## Selecting from films with (101) faces a crystal of given net spin moment per atom

Which of 10 films with (101) faces attains a net spin moment per atom of 0.94 μB, within a tolerance of 0.04 μB? Candidates are calculated in turn, at the r2SCAN level in the unnamed plane-wave code. All structures had been relaxed beforehand at the PBEsol level. The density of states near the Fermi level of every candidate is already known from previous calculations. The values are as follows.

<table>
<tr><th>candidate</th><th>crystal structure</th><th>film</th><th>DOS within 0.2 eV of the Fermi level (states/eV per atom)</th></tr>
<tr><td>Co5Si3Ge2(101)</td><td>P4/mmm</td><td>10.8 Å</td><td>0.436</td></tr>
<tr><td>Ba3Mn6As2P4(101)</td><td>–</td><td>11 Å, As at the surface</td><td>0.501</td></tr>
<tr><td>Fe2B(101)</td><td>I4/mcm</td><td>6.4 Å</td><td>0.416</td></tr>
<tr><td>Fe3Ni5Ru2(101)</td><td>–</td><td>10 Å, Ru at the surface</td><td>0.634</td></tr>
<tr><td>BaCr2As2(101)</td><td>I4/mmm</td><td>7.6 Å</td><td>0.431</td></tr>
<tr><td>EuFe2As2(101)</td><td>I4/mmm</td><td>11.0 Å</td><td>0.876</td></tr>
<tr><td>FeNi(101)</td><td>–</td><td>10 Å, Fe at the surface</td><td>0.681</td></tr>
<tr><td>KFe2As2(101)</td><td>I4/mmm</td><td>7.1 Å</td><td>0.607</td></tr>
<tr><td>BaMn2P2(101)</td><td>I4/mmm</td><td>10.8 Å</td><td>0.491</td></tr>
<tr><td>Ba3Mn6Sb2P4(101)</td><td>–</td><td>11 Å, Sb at the surface</td><td>0.595</td></tr>
</table>

In earlier results for films with (101) faces, the densities of states near the Fermi level and net spin moments per atom have mostly risen together, a higher density of states near the Fermi level usually meaning a larger net spin moment per atom. The selection follows this pattern. First in line is Fe3Ni5Ru2(101), with a calculated net spin moment per atom of 1.38 μB. The value lies above the target, and Ba3Mn6As2P4(101), whose density of states near the Fermi level of 0.501 states/eV per atom is lower, is tried next. The result is 0.95 μB. This is the crystal that was sought, and the search ends after two runs.